This memo tracks a search on AlGa2P3 (I-4m2). The biaxial strain in the (001) plane is varied until the density is 3.39 g/cm³ within 0.01 g/cm³. All runs use SevenNet-l3i5 in SevenNet. The run grid is fixed at 0, +1, +2 and +3 %. Points between these settings cannot be run.

At 0 %, the first calculation gives 3.45 g/cm³. The last result was too high. The next step follows because stretching a crystal usually lowers its density. It is +1 %, which gives 3.42 g/cm³.

The last two points, joined by a straight line, hit the target near +2.0 %. Next run: +2 %. Result: 3.39 g/cm³. This falls within the tolerance, and the search is done.

The table gives every run described above, in order of execution.

```
strain (%)  density (g/cm³)
0                      3.45
1                      3.42
2                      3.39
```